This search goes through 13 crystals of space group Fm-3m to find one with a formation energy of -2.97 eV/atom within 0.10 eV/atom. The calculations use PBEsol in Quantum ESPRESSO, one crystal at a time. For each candidate, the mean nearest-neighbour distance is already known from previous calculations. The values are:

| candidate | mean nearest-neighbour distance (Å) |
|---|---|
| InAu3 | 2.854 |
| Cs3TlCl6 | 2.939 |
| Cs2InCoF6 | 2.273 |
| Rb2TaBr6 | 2.803 |
| Ba2ScBiO6 | 2.255 |
| Ba2MgReO6 | 2.123 |
| K2SnCl6 | 2.680 |
| K2MnAuF6 | 2.195 |
| GaIn3 | 3.142 |
| TiMo3 | 2.705 |
| CaMoPb2O6 | 2.138 |
| Cu6Br3N | 2.194 |
| Sr2VAlO6 | 2.040 |

The choice of candidates is guided by earlier results for crystals of space group Fm-3m, in which a larger mean nearest-neighbour distance mostly came with a higher formation energy.

The first candidate is InAu3, and its formation energy comes out as -0.10 eV/atom. That is above the target, so we choose Sr2VAlO6, whose mean nearest-neighbour distance of 2.040 Å is smaller. It gives -2.96 eV/atom. This crystal therefore meets the requirement, which completes the search.